We now ask which of 9 crystals of space group P3m1 that contain nitrogen has a mean nearest-neighbour distance of 1.78 Å, within 0.01 Å, calculating the mean nearest-neighbour distance for one candidate at a time with r2SCAN in the unnamed plane-wave code.

For each candidate the mean atomic mass is already known, as the following table shows.

| candidate | mean atomic mass (u) |
|---|---|
| TiRuCN | 43.7 |
| MgSiN2 | 20.1 |
| HfTa2CN2 | 96.7 |
| Al2InAsN2 | 45.3 |
| Ta2V2CN | 81.6 |
| AlGa2N3 | 34.7 |
| Ga3AsN4 | 42.5 |
| Hf2NbCN2 | 81.7 |
| Ta3NbN2 | 110.6 |

Within crystals of space group P3m1 that contain nitrogen, earlier results show that a larger mean nearest-neighbour distance is mostly found together with a higher mean atomic mass, and we let this guide the choice.

The search opens with AlGa2N3, whose calculated mean nearest-neighbour distance is 1.92 Å.

Since the result is too high, MgSiN2 comes next. Its mean atomic mass of 20.1 u is lower. The calculation gives 1.78 Å.

With this result inside the tolerance, we have found the crystal we were looking for.